Setting the mean nearest-neighbour distance of GaAlN2 (R-3m) by adjustment of the strain along [0001] under uniaxial stress

At what strain along [0001] under uniaxial stress does the mean nearest-neighbour distance of GaAlN2 (R-3m) come to 2.0503 Å, within a tolerance of 0.0006 Å? This is settled by calculations at the PBEsol level in VASP. Calculations are, however, available only at -0.8, 0, +0.8 and +1.6 %, so the answer must be drawn from these settings alone.

The first run, at 0 %, gives 2.0546 Å.

Because stretching a crystal usually moves its atoms apart, a value that is too high indicates which side of the range to explore. The next run, at −0.8 %, yields 2.0507 Å.

This agrees with the target of 2.0503 Å to within the tolerance, and the search ends after two runs.